### Adjusting the pressure to reach a required lattice parameter c of AlB3N4 (Imm2)

For AlB3N4 (Imm2), the pressure is sought at which the lattice parameter c comes to 4.6962 Å (within 0.0009 Å). Calculations with PET-OMat-S+D3(BJ) in UPET 0.3.1 were used for this. It should be kept in mind that calculations are possible at 0, 2, 4 and 6 GPa and at no other settings.

The initial run was done at 0 GPa and yields 4.7080 Å. The value so far is too high. Since pressure usually shortens the lattice parameters, the next run uses 4 GPa, which gives 4.6967 Å. This falls within the tolerance, so the search is complete after two runs.